# Formation energy across crystals that contain iodine: search for a target value

We search 12 crystals that contain iodine for a formation energy of -1.8955 eV/atom, within 0.0700 eV/atom, running PBE+D3(BJ) in CP2K 2026.2 on a single candidate at each step. From earlier calculations, the mean nearest-neighbour distance of every candidate is already known:

| candidate | structure | mean nearest-neighbour distance (Å) |
|---|---|---|
| GaCuI4 | P2/m | 2.8267 |
| Cs3I2Br | C2/m | 3.8506 |
| MgInSe2I | P2/m | 2.7018 |
| Bi2Sb2P3I3 | Cm | 2.7450 |
| CdI2 | R3m | 3.0167 |
| Cs5RbI6 | P-3m1 | 3.8165 |
| Ca4BiI5 | I4/mmm | 3.1251 |
| Ag3SI | R3 | 2.6205 |
| Bi2S2ICl | Pmn2_1 | 2.7878 |
| CaZnAsI | Pmm2 | 2.6576 |
| Sb2TeSI2 | Pmn2_1 | 2.8398 |
| SrCaPI | Pmm2 | 2.8617 |

Earlier results for crystals that contain iodine show that those with a larger mean nearest-neighbour distance mostly have a lower formation energy. This guides the choice of the next candidate. We start with Bi2Sb2P3I3, which gives 0.0401 eV/atom. This is too high, so the next candidate has a larger mean nearest-neighbour distance: Cs3I2Br, at 3.8506 Å. It gives -1.9162 eV/atom. That identifies the crystal in question, which ends the search after two runs.